### Finding a crystal with a chosen Debye temperature among crystals that contain phosphorus

Goal: a Debye temperature of 1061.05 K, within 10.00 K, among 11 crystals that contain phosphorus. Method: rev-vdW-DF2 in CP2K, applied to one candidate after another. The table gives the known mean atomic mass of each candidate:

| candidate | mean atomic mass (u) |
|---|---|
| In3AsP2 (I-4m2) | 80.2 |
| KSnP (P6_3mc) | 62.9 |
| In2BP3 (I-4m2) | 55.6 |
| K2CuPCl6 (Fm-3m) | 38.5 |
| Al3AsP2 (I-4m2) | 36.3 |
| K2Sn2SbP (P3m1) | 78.1 |
| BaPd2P2 (I4/mmm) | 82.4 |
| BP (wurtzite) | 20.9 |
| Al2In2SbP3 (Amm2) | 62.3 |
| K2Pb2SbP (P3m1) | 107.6 |
| Ag2PbPI (P3m1) | 116.2 |

We know something from earlier results. In crystals that contain phosphorus, the Debye temperature is mostly lower when the mean atomic mass is higher. The search uses this.

First candidate: K2Sn2SbP, with a Debye temperature of 204.57 K. The last result is too low. So the next candidate has a lower mean atomic mass: Al3AsP2, at 36.3 u. It gives 475.48 K. The result is too low. BP has a lower mean atomic mass, namely 20.9 u. It comes out at 1066.69 K. The target was 1061.05 K. This crystal meets it, so the search stops here.